### Finding the strain along [0001] under uniaxial stress that gives WC (WC type) a chosen transverse strain

The question is which strain along [0001] under uniaxial stress brings the transverse strain of WC (WC type) to -0.46 %, within 0.05 %. Runs with PBEsol in VASP are used to find it. The available runs cover the settings -2.4, -1.2, +1.2 and +2.4 %. No other setting can be run.

The search begins at +1.2 %, which gives -0.22 %. It is known that a crystal that is stretched in one direction usually shrinks across it. With the current value too high, this fixes the side on which the next setting lies. The run at +2.4 % gave -0.43 %. The result meets the target of -0.46 % within the tolerance. No further run is needed, and the search ends after two runs.